Goal: find the thickness of a film with (11-20) faces that gives Ba2N (R-3m) a mean nearest-neighbour distance of 2.4915 Å, to within 0.0030 Å. Method: PBEsol in Quantum ESPRESSO. The setting is limited to a fixed set. It can take 5.9, 7.8, 9.8 and 11.8 Å, and nothing in between.

First run: 11.8 Å. Result: 2.5277 Å.

The first run used the setting at one end of the range, and its value came out too high. Only settings on one side remain, so 7.8 Å is next. It gives 2.4935 Å. The result lies within the tolerance, so the search is over.